The aim is to find the share of Al replaced by Ga at which Al3InO6 (R3) has a band gap of 3.975 eV, within 0.080 eV. Each run is an r2SCAN calculation in the unnamed code. The available settings are 0, 33.3, 66.7 and 100 %, and runs at any other setting are not possible.

A first calculation at 0 % yields 4.488 eV. The value from the first run, taken at a range limit, exceeds the target. The search continues on the one open side with 33.3 %, which gives 3.990 eV. That meets the target of 3.975 eV. Search complete.